**Search for a given in-plane Young's modulus among sheets that contain tungsten**

Which of 9 sheets that contain tungsten has an in-plane Young's modulus of 249.49 N/m, within 3.00 N/m? Candidates are calculated one after another with r2SCAN in the unnamed plane-wave code. Below, the mean nearest-neighbour distance of each candidate is given as found in earlier calculations.

```
candidate   mean nearest-neighbour distance (Å)
WTe2                                      2.728
WSe2                                      2.534
WS2                                       2.410
Ti2WTe3Se3                                2.605
WSeS                                      2.454
NbWTe4                                    2.745
WO2                                       2.035
WTeSe                                     2.606
VWTe4                                     2.715
```

Among sheets that contain tungsten, a larger mean nearest-neighbour distance has mostly gone with a lower in-plane Young's modulus in earlier results, and the search uses this to choose.

Starting with WSe2 gives 124.12 N/m. The value is below the target. A candidate with a smaller mean nearest-neighbour distance, WO2 at 2.035 Å, gives 251.30 N/m. This is the crystal the search was looking for, found after two runs.